# Searching crystals of three elements for a target minimum optical phonon frequency

The aim is to find, among 10 crystals of three elements, one with a minimum optical phonon frequency of 70 cm⁻¹, to within 4 cm⁻¹. Candidates are calculated one after another with PET-OMat-S, using UPET.

Earlier calculations give the following values of bulk modulus for the candidates.

| candidate | bulk modulus (GPa) |
|---|---|
| YHfN2 (P4/mmm) | 203.01 |
| CoAgSn (I4/mmm) | 100.55 |
| Cr2NiSe4 (spinel) | 75.53 |
| CoCu2Ag (P4/mmm) | 132.15 |
| YSn2Pb (P4/mmm) | 52.35 |
| WMoC (P2_12_12) | 307.42 |
| HfCoF6 (Fm-3m) | 80.72 |
| MgAgP (P-62m) | 79.27 |
| MnAl2W (P4/mmm) | 137.01 |
| V2Cu3Ir3 (P-4m2) | 217.33 |

Among crystals of three elements, a higher bulk modulus has mostly gone with a higher minimum optical phonon frequency in earlier results. The search uses this to pick candidates.

1. First calculated: WMoC, giving 112 cm⁻¹.
2. That is above the target, so the next candidate has a lower bulk modulus: YHfN2, at 203.01 GPa. It gives 170 cm⁻¹.
3. Against expectation, the result for YHfN2 is further off. So more than the bulk modulus matters, and we keep searching. Since the value lies above the target, we take YSn2Pb, whose bulk modulus is lower at 52.35 GPa. Its result is 70 cm⁻¹.

Since this lies within the tolerance, the search ends with this crystal.